# Which strain along [010] under uniaxial stress gives GeSnO4 (Cmmm) the wanted band gap

The target is a band gap of 0.994 eV for GeSnO4 (Cmmm), within 0.010 eV, and the setting to find is the strain along [010] under uniaxial stress. The runs used PBEsol in VASP. The setup allows runs at -3, -1.5, 0, +1.5 and +3 % and at no other settings.

At 0 %, the first run gives 0.929 eV. Since the result is too low and a single run shows no direction, I ran +3 % next. It gives 0.796 eV. From a straight line through the last two points, the target falls at about -1.5 %. At -1.5 %, the nearest setting, the result is 1.000 eV. That is within the tolerance of the target, so the search ends here.